Finding a crystal with a set formation energy among crystals that contain bismuth

The question was which of 10 crystals that contain bismuth has a formation energy of -0.22 eV/atom, within 0.02 eV/atom. We calculated the formation energy for one candidate at a time with PBE+D3(BJ) in GPAW.

For each candidate, the mean atomic mass was known beforehand:

```
candidate      structure  mean atomic mass (u)
BiSCl               Pnma                  92.2
InCuBi2Se5          P3m1                 110.1
Bi8Se3S             P3m1                 161.7
ScBi2SbTe4Se2         Pm                 125.3
LaCuBi2Se5          P3m1                 112.8
VBiSe4              P2/m                  96.0
BiSbSe2I2         Pmc2_1                 123.7
Bi3Sb3Te5Se4          Cm                 129.7
ScTa2BiSe8            P2                 104.0
GaInBiAs            Pmm2                 117.1
```

Among crystals that contain bismuth, a higher mean atomic mass had mostly gone with a higher formation energy in earlier results, and we chose candidates accordingly. First calculated was ScBi2SbTe4Se2, with a formation energy of -0.48 eV/atom. The result fell short of the target, so we went to Bi3Sb3Te5Se4, whose mean atomic mass of 129.7 u is higher. It gave -0.22 eV/atom. So this was the crystal in question, found after two runs.